Tuning the in-plane stress of CdS (P3m1) by biaxial strain in the (0001) plane

We determine the biaxial strain in the (0001) plane for which the in-plane stress of CdS (P3m1) equals 2.73 GPa within 0.30 GPa, and we do so by running r2SCAN calculations in VASP 6.6.1. Our runs are limited to the settings -3, -1.5, +1.5 and +3 %.

We begin with a run at -1.5 %, which gives -1.49 GPa. The current value is too low, and more stretching needs more tensile stress. The next setting is therefore +3 %. It returns 2.83 GPa.

This lies within the tolerance of the target, so the search ends after two runs. Interpolation between the runs places the exact value of 2.73 GPa at about +2.90 %.